### Searching crystals with the half-Heusler structure that contain antimony for a wanted minimum optical phonon frequency

I am looking for a crystal among 11 crystals with the half-Heusler structure that contain antimony whose minimum optical phonon frequency is 136.0 cm⁻¹, within 3.0 cm⁻¹. Each candidate is calculated in turn with AM05 in VASP 6.6.1. The volume per atom of each candidate is known from earlier calculations and is listed below.

| candidate | volume per atom (Å³) |
|---|---|
| PtReSb | 19.28 |
| TiNiSb | 16.83 |
| YPtSb | 23.15 |
| MgAgSb | 22.62 |
| MgInSb | 28.84 |
| MgPtSb | 20.55 |
| MgCuSb | 19.56 |
| ScPtSb | 20.91 |
| LiMgSb | 21.04 |
| MgAuSb | 22.35 |
| MnPtSb | 19.23 |

Earlier results for crystals with the half-Heusler structure that contain antimony show that those with a larger volume per atom mostly have a lower minimum optical phonon frequency. This guides the choice of the next candidate.

I start with MgInSb, which gives 95.0 cm⁻¹.

The result is below the target. I turn to a crystal with a smaller volume per atom, YPtSb (23.15 Å³), which gives 131.8 cm⁻¹.

A linear estimate from the last two results gives a volume per atom of about 22.50 Å³. The closest remaining candidate is MgAgSb (22.62 Å³). Its result is 136.3 cm⁻¹.

So this is the crystal that fits the target of 136.0 cm⁻¹. The search ends after three runs.